The question here is what biaxial strain in the (0001) plane brings the volume per atom of CdGe2I6 (P-3m1) to 36.82 Å³, to within 0.07 Å³. Calculations with rev-vdW-DF2 in VASP 6.6.1 answer it. For this check, the available settings are 0, +1, +2 and +3 %, so the answer has to come from one of those.

The first calculation, at 0 %, gives 35.91 Å³. The value so far is too low. Since stretching a crystal usually gives it more volume, the next run goes to +2 %, which gives 36.81 Å³. That meets the target of 36.82 Å³ within the tolerance. The search is finished.